Among 12 crystals that contain hafnium, we look for one with a band gap of 4.090 eV, within 0.100 eV, calculating the band gap with PBE0 in the unnamed code for one candidate at a time. Structural relaxation was carried out separately, with r2SCAN, ahead of these calculations.

We start from the mean atomic mass, known in advance for all candidates:

```
candidate             mean atomic mass (u)
Zr3HfO8 (Pmmm)                       48.35
HfTi3O8 (P-42m)                      37.51
Hf3TiO8 (P-43m)                      59.28
Hf3GeO8 (P-43m)                      61.34
HfGe3O8 (P-42m)                      43.70
HfO2 (P4_2/nmc)                      70.16
Ba3HfTi2O9 (Cmmm)                    55.35
HfTiSi2S8 (I-4m2)                    44.92
HfSn3O8 (P-42m)                      55.22
HfO2 (P2_1/c)                        70.16
Hf2TiVO8 (Cm)                        48.65
Ba4Zr3HfO12 (P4/mmm)                 59.67
```

Earlier results for crystals that contain hafnium show that those with a higher mean atomic mass mostly have a larger band gap, and we use this to guide the choice among them.

We begin with Ba3HfTi2O9, whose band gap comes out at 4.327 eV.

This is too high, so we turn to a crystal with a lower mean atomic mass: HfSn3O8, whose mean atomic mass is 55.22 u. It gives 4.098 eV.

The search ends with HfSn3O8, which gives 4.098 eV and so meets the target after two runs.